We look for the biaxial strain in the (0001) plane at which Cd3TeSe2 (P3m1) has a density of 5.490 g/cm³ (to within 0.010 g/cm³), using r2SCAN in the unnamed code. Runs can be performed at 0, +1, +2 and +3 %, but not at any intermediate setting.

The first calculation, at 0 %, yields 5.579 g/cm³. Because stretching a crystal usually lowers its density, a value that is too high points toward +1 %. That run gives 5.516 g/cm³. The last step went the right way but not far enough, so we go on to +2 %, which gives 5.455 g/cm³. Between the neighbouring settings +1 % and +2 % the result passes through 5.490 g/cm³, yet neither run falls within the tolerance. Of the two, +1 % is closer, giving 5.516 g/cm³. Interpolating linearly, we expect the target at roughly +1.4 %.